The target is an electron affinity of 5.26 eV, within 0.06 eV, among 14 sheets that contain selenium. We evaluate the candidates singly with rVV10 in the unnamed plane-wave code. Each candidate already has a calculated band gap, shown in the table.

| candidate | form | band gap (eV) |
|---|---|---|
| BiSbTeSe2 | parallel, Se over Bi | 0.58 |
| ZrSeS | 2 layers | 0.73 |
| PbAs2Te2Se2 | 2 layers | 0.42 |
| MoSe2 | 2 layers | 1.11 |
| HfIn2Se3 | 2 layers | 0.30 |
| PbSeO3 | 3 layers | 2.82 |
| MgPSe3 | single layer | 1.91 |
| Hf2TiSe4S2 | single layer | 0.21 |
| ZrHf2Se4S2 | single layer | 0.74 |
| Al2Ge2Se5 | single layer | 0.23 |
| MoTeSe | 3 layers | 0.87 |
| Ag2WSe4 | 2 layers | 1.01 |
| GaAsP2Se6 | 2 layers | 0.68 |
| Sc2Ge2Se5 | 2 layers | 0.93 |

Earlier work on sheets that contain selenium shows the electron affinity mostly falling as the band gap rises, so candidates with a larger band gap are expected to have a smaller electron affinity.

The search starts with PbSeO3 and yields 3.18 eV. Since the value lies below the target, we choose a smaller band gap and calculate GaAsP2Se6 (0.68 eV), which gives 4.53 eV. Too low. The next candidate, Hf2TiSe4S2, has a smaller band gap (0.21 eV) and yields 5.47 eV. From a linear estimate, the target lies at a band gap of about 0.32 eV. Among the candidates left, HfIn2Se3 is closest with 0.30 eV, giving 3.79 eV. The result falls short of the target. We therefore pick Al2Ge2Se5, whose band gap is smaller at 0.23 eV, and obtain 5.26 eV. It is the crystal the search is after, so no further candidate is checked.